This search finds the biaxial strain in the (10-10) plane that brings the in-plane stress of ScInN2 (R-3m) to -4.219 GPa, with a tolerance of 0.800 GPa. All runs were done with MACE-MPA-0 in MACE 0.3.16. For this question, the choice is limited to -2.4, -1.2, +1.2 and +2.4 %, since those are the only settings at which runs are possible.

Starting at -2.4 %, we obtain -8.785 GPa. At this point the result is too low. It is known that more stretching needs more tensile stress. Following that, the next run uses +1.2 %, and the value there is 3.416 GPa. Fitting a straight line to the last two runs gives about -1.1 %. The nearest available setting, -1.2 %, yields -4.051 GPa. This is acceptably close to the target of -4.219 GPa, so the search is complete.

All of the runs discussed so far are summarised below, in the order in which they were performed.

| strain (%) | in-plane stress (GPa) |
|---|---|
| -2.4 | -8.785 |
| 1.2 | 3.416 |
| -1.2 | -4.051 |